Picking a crystal by minimum direct gap among crystals of two elements

The goal is to find, among 10 crystals of two elements, a crystal whose minimum direct gap is 1.99 eV to within 0.10 eV. The minimum direct gap was computed with r2SCAN+D3(BJ) in the unnamed plane-wave code, candidate by candidate. Here is the volume per atom for each candidate, taken from earlier calculations:

```
candidate  structure  volume per atom (Å³)
Nb2S5           Pmmn                27.684
AsCl5         P2_1/c                29.061
H5C7            P2_1                 9.414
Ga2O3           Pbcn                 9.311
H3C5          P2_1/c                 9.055
Lu2O3           Ia-3                13.785
C11F7           C2/m                12.087
SiC             C2/m                10.714
Te2C            Pbcn                34.944
SnSe2      CdI2 type                26.298
```

The earlier results for crystals of two elements point to a trend: a larger volume per atom mostly goes along with a smaller minimum direct gap. That's what guides the choice here.

Lu2O3 comes first, at 4.11 eV.

Since the result is above the target, I picked a crystal with a larger volume per atom, Te2C with 34.944 Å³, and got 1.05 eV.

From the last two results, a linear estimate gives a volume per atom of about 28.444 Å³. Of the remaining crystals, AsCl5 is nearest with 29.061 Å³. Its result is 1.94 eV.

This crystal fits 1.99 eV, which means the search is over after three runs.